Matching a required static permittivity within a set of crystals of space group Cmmm

The task: among 11 crystals of space group Cmmm, find one with a static permittivity of 33.60, give or take 1.00. Each candidate is calculated separately with PBE, using Quantum ESPRESSO.

We start from the minimum direct gap of the candidates, which earlier calculations provide:

```
candidate  minimum direct gap (eV)
MgHgF4                         2.3
MgZnO2                         2.0
SiGe3O8                        1.9
HfSn3O8                        1.6
ScNbN2O                        1.5
MgZnF4                         4.9
CaMgF4                         6.7
ScSbO4                         1.4
ZrHfO4                         3.6
BiSbO4                         1.8
Mg3ZnO4                        3.2
```

Earlier results for crystals of space group Cmmm show that those with a larger minimum direct gap mostly have a lower static permittivity. We use this to guide the choice.

First up is MgHgF4, with a result of 8.53.

Being below the target, the result points to a smaller minimum direct gap. For ScNbN2O (minimum direct gap 1.5 eV), the calculation gave 33.59.

This crystal fits the target, and the search is done.